Screening crystals that contain germanium by maximum zone-centre phonon frequency without LO shift

Question: which of the 9 crystals that contain germanium reaches a maximum zone-centre phonon frequency without LO shift of 298.42 cm⁻¹, within 7.00 cm⁻¹? It is answered by calculating one candidate at a time with AM05 in VASP 6.6.1.

Each candidate's mean atomic mass is listed here:

```
candidate    structure  mean atomic mass (u)
CoGe             P2_13                  65.8
Si5Ge3            Cmm2                  44.8
Si2Ge             Imm2                  42.9
GeN2              Pa-3                  33.5
GeSn       zinc blende                  95.7
Si5Ge3            Pmm2                  44.8
GeS2             I-42d                  45.6
SiGe3             P3m1                  61.5
SiGe              Pmma                  50.4
```

Earlier results for crystals that contain germanium show that those with a higher mean atomic mass mostly have a lower maximum zone-centre phonon frequency without LO shift. This guides the choice of the next candidate.

First comes SiGe. Its maximum zone-centre phonon frequency without LO shift is 478.06 cm⁻¹. Since the value is too high, the search moves to a higher mean atomic mass. The choice is CoGe (65.8 u), which gives 300.73 cm⁻¹. Here the crystal meets the target of 298.42 cm⁻¹, and no further candidates need checking.